This search varies the strain along [001] under uniaxial stress for Fe7CoNi6 (P4/mmm) until its transverse strain comes within 0.100 % of 1.166 %. Each run uses PBEsol in VASP. Runs are possible only at -2.4, -1.2, +1.2 and +2.4 %.

A run at +1.2 % opens the search with -0.465 %. Because a crystal that is stretched in one direction usually shrinks across it, a value that is too low calls for a step toward -1.2 %. That run yields 0.528 %. A linear estimate places the target at about -2.7 %. Since -2.4 % is the nearest available setting, the next run uses it and gives 1.100 %. With this result inside the tolerance, the search ends. It takes three runs in all.

This table collects the runs described above and keeps their original order.

| strain (%) | transverse strain (%) |
|---|---|
| 1.2 | -0.465 |
| -1.2 | 0.528 |
| -2.4 | 1.100 |